The aim here is to find the pressure at which the mean nearest-neighbour distance of Sn (I4_1/amd) comes to 3.014 Å, within 0.002 Å. Each step is a PBEsol calculation run in the unnamed plane-wave code. Calculations are available only at 0, 1, 2 and 3 GPa, so the answer has to be one of these settings.

At 2 GPa, the starting point, the result is 2.984 Å. 1 GPa is the next choice: the value is too low, and pressure usually brings the atoms closer together. It yields 2.999 Å. Fitting a straight line to the last two runs puts the target at about 0.0 GPa. We take 0 GPa, as close as we can get, and find 3.015 Å. We have thus reached 3.014 Å within the tolerance, and the search finishes here.